The aim is to find the strain along [001] under uniaxial stress at which the volume per atom of K4Sb2O5 (Amm2) equals 21.766 Å³ to within 0.020 Å³. I use PET-OMat-S calculations carried out with UPET. Only the settings -3.6, -2.4, -1.2 and 0 % could be computed, so the answer has to be chosen from among them.

The initial run at -1.2 % gives a value of 21.602 Å³. At this point my result was too low. It is known that stretching a crystal usually gives it more volume, so the next setting I chose was 0 %, and it yielded 21.762 Å³. The result agrees with 21.766 Å³ within the tolerance, which concluded the search. In total I made two runs.